Determination of the share of As replaced by Sb at which AlAs (zinc blende) attains a prescribed lattice parameter a

Calculations with PBEsol, performed with VASP, are used to establish at which share of As replaced by Sb the lattice parameter a of AlAs (zinc blende) comes to 5.81 Å within 0.02 Å. The settings open to calculation are restricted to 0, 25, 50, 75 and 100 %.

At 75 %, the first run yields 6.05 Å. The result lies above the target, and one run does not indicate the direction of change. A second run is therefore made at 50 %, giving 5.93 Å.

A straight line drawn through the last two points meets the target at about 25 %. The next run is carried out at the nearest available setting, 25 %, with the result 5.80 Å. With this result the target of 5.81 Å is reached within the tolerance, and the search is ended.

A summary of every run described so far is provided below, with the runs listed in the order in which they were made.

```
share replaced (%)  a (Å)
75                   6.05
50                   5.93
25                   5.80
```